### A target elastic constant C44 among crystals of space group R3c

Among 15 crystals of space group R3c, find one with an elastic constant C44 of 49 GPa to within 3 GPa. Each candidate needs its own MACE-MPA-0 calculation in MACE.

We start from known values. Earlier calculations give the mean nearest-neighbour distance listed here for each candidate.

| candidate | mean nearest-neighbour distance (Å) |
|---|---|
| CuSiO3 | 1.84 |
| CuSnO3 | 2.06 |
| CuGeSe3 | 2.53 |
| VGaO3 | 1.95 |
| RuBiO3 | 2.14 |
| MgTiO3 | 1.90 |
| DyGaO3 | 2.02 |
| ScInO3 | 2.10 |
| TiInO3 | 2.01 |
| AlInO3 | 1.95 |
| AlInS3 | 2.43 |
| TiIrO3 | 2.03 |
| AlInSe3 | 2.60 |
| ZnSiO3 | 1.84 |
| MnSnO3 | 2.09 |

We use a rule from earlier results for crystals of space group R3c. A larger mean nearest-neighbour distance usually comes with a lower elastic constant C44. This guides the choice.

Start with VGaO3. The calculated elastic constant C44 is 59 GPa.

This is above the target. Next comes TiIrO3, whose mean nearest-neighbour distance is larger: 2.03 Å. It gives 62 GPa.

So TiIrO3 moved us away from the target. The rule of thumb fails here, and the mean nearest-neighbour distance is not the whole story. The search goes on. A larger mean nearest-neighbour distance should bring the value down. So we try RuBiO3, at 2.14 Å. The result is 48 GPa.

That matches 49 GPa. The search ends after three runs.